Screening crystals that contain carbon for a target Young's modulus

We look among 10 crystals that contain carbon for one with a Young's modulus of 44.31 GPa, within 10.00 GPa. Each candidate is calculated separately with MACE-MPA-0 in MACE. Before starting, it helps to collect what earlier calculations tell us about the formation energy of each candidate:

```
candidate             formation energy (eV/atom)
NbSiC2 (Cm)                                0.045
ZrHf3C3O (Pmmm)                           -1.456
TiTaNbC3 (P3m1)                           -0.726
SiGePbC (I2_12_12_1)                       0.459
Ta8BC3 (P422)                             -0.211
Ta2Al3C4 (P6_3/mmc)                       -0.317
In6TeC3S2 (Cm)                             0.352
TaNbC2 (Pmm2)                             -0.232
Ti4AlAsC2 (P-6m2)                         -0.830
Mn6ZnHgCN (P4mm)                          -0.100
```

In earlier work on crystals that contain carbon, crystals with a higher formation energy mostly had a lower Young's modulus. We rely on this trend, within crystals that contain carbon, to pick the next candidate.

1. Our first candidate, Mn6ZnHgCN, gives 191.78 GPa.
2. The value exceeds the target. Next is In6TeC3S2, with a higher formation energy, namely 0.352 eV/atom. The calculation gives 41.54 GPa.

The search ends here, since this is the crystal we wanted.